This record addresses the following question: which of 9 crystals that contain antimony has a density of 2.3 g/cm³, within 0.1 g/cm³? The density is calculated for one candidate at a time with PBE in the unnamed code.

The mean atomic mass of each candidate is already known and is listed below.

<table>
<tr><th>candidate</th><th>mean atomic mass (u)</th></tr>
<tr><td>Sb3S2 (R3m)</td><td>85.88</td></tr>
<tr><td>SbAs2 (P6/mmm)</td><td>90.53</td></tr>
<tr><td>SbSe2 (F-43m)</td><td>93.23</td></tr>
<tr><td>MoSb3 (Cu3Au type)</td><td>115.31</td></tr>
<tr><td>SbP3S4 (P-43m)</td><td>42.87</td></tr>
<tr><td>Mg3Sb2 (P-3m1)</td><td>63.29</td></tr>
<tr><td>Sc3B2Sb (P-6m2)</td><td>46.37</td></tr>
<tr><td>Os2SbI5 (P6/mmm)</td><td>142.09</td></tr>
<tr><td>Ga4SbAs3 (P-43m)</td><td>78.18</td></tr>
</table>

For crystals that contain antimony, earlier results indicate that mean atomic mass and density mostly rise together. Candidates with a higher mean atomic mass are therefore expected to have a higher density. The first candidate is Sb3S2, with a density of 4.3 g/cm³. The value is above the target. Next comes a crystal with a lower mean atomic mass: Sc3B2Sb, at 46.37 u. Its result is 3.7 g/cm³. As the result exceeds the target, the next candidate should have a lower mean atomic mass. SbP3S4, with 42.87 u, yields 2.3 g/cm³. The result is close enough to 2.3 g/cm³, so this is the crystal that was looked for. The search took three runs.